This part searches for a value of the biaxial strain in the (0001) plane that brings the density of KBrO3 (R3m) to 3.247 g/cm³. Results within 0.004 g/cm³ count as a match. The method is r2SCAN, and the program is VASP. The calculations can only be done at 0, +1.2, +2.4 and +3.6 %.

The first run, at 0 %, gives 3.304 g/cm³. So far the result is too high. Since stretching a crystal usually lowers its density, the next setting should be +2.4 %. The run with +2.4 % gives 3.246 g/cm³. This is within the tolerance. The search is complete. Between the runs, an interpolation puts exactly 3.247 g/cm³ at about +2.36 %.